The problem is to find which of 14 crystals with the rock-salt structure has a maximum zone-centre phonon frequency without LO shift of 413.6 cm⁻¹, within 10.0 cm⁻¹. The maximum zone-centre phonon frequency without LO shift is calculated with PET-OMat-S in UPET, for one candidate at a time. Earlier calculations provide the bulk modulus for every candidate. These values are collected below.

```
candidate	bulk modulus (GPa)
YP	82.4
KF	29.2
BaSe	35.3
BaTe	28.0
TaN	296.9
CuO	168.8
BaS	41.5
MgO	152.8
LaS	77.7
CaO	108.0
SnAs	65.7
YSb	59.1
InAs	64.2
SiC	265.1
```

Earlier results for crystals with the rock-salt structure show that those with a higher bulk modulus mostly have a higher maximum zone-centre phonon frequency without LO shift as well. This guides the choice of the next candidate.

Starting with LaS, we obtain 251.3 cm⁻¹.

The value lies below the target, which points to a crystal with a higher bulk modulus. For CuO, with 168.8 GPa, the result is 302.1 cm⁻¹.

The result falls short of the target. We therefore turn to SiC, whose bulk modulus is higher at 265.1 GPa, and obtain 416.7 cm⁻¹.

The result matches the target of 413.6 cm⁻¹ within the tolerance, so this is the crystal we were looking for.